At what thickness of a film with (110) faces does the electron affinity of MgO (zinc blende) reach 2.149 eV, to within 0.007 eV? This is answered with a series of HSE06+D3(BJ) calculations in VASP. The geometries used here were obtained from an earlier relaxation with r2SCAN. The permitted settings are fixed at 6.5, 11.4, 16.3 and 21.2 Å, and no other values can be requested.

A first calculation at 16.3 Å returns 2.166 eV. This is too high, and one run does not show which way to go, so a second run is made at 11.4 Å. It gives 2.197 eV. That step was in the wrong direction. A run at 21.2 Å instead returns 2.144 eV. This meets the target of 2.149 eV within the tolerance, which concludes the search.